At which strain along [11-20] under uniaxial stress does the density of WN (WC type) reach 15.949 g/cm³, within 0.010 g/cm³? We answer this with calculations using PBE in the unnamed code. Runs can be done at -1.5, -0.75, 0, +0.75 and +1.5 %, and at no other setting.

Starting at 0 %, the calculation gives 15.891 g/cm³.
At this point the result is too low. It is known that stretching a crystal usually lowers its density. Applying this, the next setting is -0.75 %, and the run gives 15.950 g/cm³.
This is within the tolerance, so the search ends.